We calculate the band gap of 10 crystals of space group R-3 that contain oxygen one after the other with GLLB-SC in GPAW 26.7.0, until a value lies within 0.200 eV of 6.656 eV. Before the property calculations, each structure was relaxed with r2SCAN.

The following table gives the known mean atomic mass of every candidate.

\begin{tabular}{lr}
\hline
candidate & mean atomic mass (u) \\
\hline
In6WO12 & 56.04 \\
SnPbO3 & 74.78 \\
ZnSnO3 & 46.42 \\
Ba2BiSbO6 & 70.14 \\
GaInO3 & 46.51 \\
CaSnO3 & 41.36 \\
BaSnO3 & 60.81 \\
NaNbO3 & 32.78 \\
MgSiO3 & 20.08 \\
KTaO3 & 53.61 \\
\hline
\end{tabular}

Earlier results show a trend for crystals of space group R-3 that contain oxygen. Those whose mean atomic mass is higher mostly have a smaller band gap, and this guides the selection. For GaInO3, the first candidate, the band gap comes out at 3.704 eV. Too low. Next is MgSiO3, whose mean atomic mass is lower at 20.08 u. Result: 9.971 eV. A straight line through the last two results puts the target at a mean atomic mass of about 34.06 u. Of the remaining crystals, NaNbO3 comes nearest (32.78 u) and gives 6.754 eV. The target of 6.656 eV is reached with NaNbO3, at 6.754 eV, after three runs.